The goal is a crystal with a volume per atom of 31.65 Å³, within 0.50 Å³, from among 9 crystals of space group Amm2 that contain sulfur. Each candidate is computed separately using PBEsol in the unnamed code. The candidates and their known mean atomic masses are listed here.

| candidate | mean atomic mass (u) |
|---|---|
| Li12Mn4SO11 | 18.3 |
| Sr2Ni2S5O | 46.9 |
| Zn3CdS3O | 52.6 |
| Ba4Co2Cu4Se3SO4 | 69.7 |
| Li12Sc4SO11 | 16.8 |
| Ag5PS4I2 | 79.4 |
| In8Ge2Sb4SeS | 103.9 |
| LiGaS2 | 35.2 |
| Ba4Co2Cu4SeS3O4 | 64.5 |

In earlier results for crystals of space group Amm2 that contain sulfur, the mean atomic mass and the volume per atom mostly rise together: a higher mean atomic mass comes with a larger volume per atom. The search uses this.

The first candidate is Li12Mn4SO11. Its volume per atom comes out as 10.47 Å³. This is too low, so a crystal with a higher mean atomic mass is next: Ag5PS4I2, with 79.4 u. It gives 22.98 Å³. The value lies below the target. Next comes In8Ge2Sb4SeS, which has a higher mean atomic mass, namely 103.9 u, and gives 31.49 Å³. This crystal is the one sought, and the search ends.